Goal of this workflow: a uniaxial stress of −1.1 GPa (within 0.2 GPa) for AlInO3 (P6_3/mmc), reached by adjusting the strain along [0001] under uniaxial stress. Each run is a PBEsol calculation in SIESTA. The settings available for a run are -1, -0.5, +0.5 and +1 %, and nothing in between.

Running at −1 % first, we obtain −2.3 GPa. Running −0.5 % next gives −1.2 GPa. This setting was chosen because the value was too low and more stretching needs more tensile stress. The result falls within the tolerance, which completes the search.